The goal is a crystal with a volume per atom of 26.70 Å³, within 0.80 Å³, from among 12 crystals that contain bromine. Each candidate is computed separately using MACE-MPA-0+D3(BJ) in MACE.

Listed below is the mean atomic mass, already available, for each candidate.

```
candidate	structure	mean atomic mass (u)
BiBr3	P-31m	112.17
CsBr	P6_3/mmc	106.41
BaYbPBr	R3m	105.31
PbSbS2Br	C2/m	94.60
BeBrCl	Pbam	41.46
K2PtIBr3	Amm2	91.41
Rb3Ge3I6Br2Cl	Cm	95.40
CuAsBr4	C2/m	76.35
Hf2AsBrO2	P2_1	90.63
ScVAs2Br2	Pm	67.59
LuScBr2O2	P4mm	68.62
NbBr2O	C2	67.18
```

Among crystals that contain bromine, a higher mean atomic mass has mostly gone with a larger volume per atom in earlier results. The choice of candidates follows this.

1. The first candidate is BeBrCl. Its volume per atom comes out as 25.23 Å³.
2. This is too low, so a crystal with a higher mean atomic mass is next: NbBr2O, with 67.18 u. It gives 22.77 Å³.
3. The rule of thumb fails for NbBr2O, whose result moved away from the target. The mean atomic mass is therefore only a partial guide, and the search continues. To raise the value, a candidate with a higher mean atomic mass is taken: CuAsBr4, at 76.35 u. The result is 26.46 Å³.

This crystal fulfils the condition. The search ends after three runs.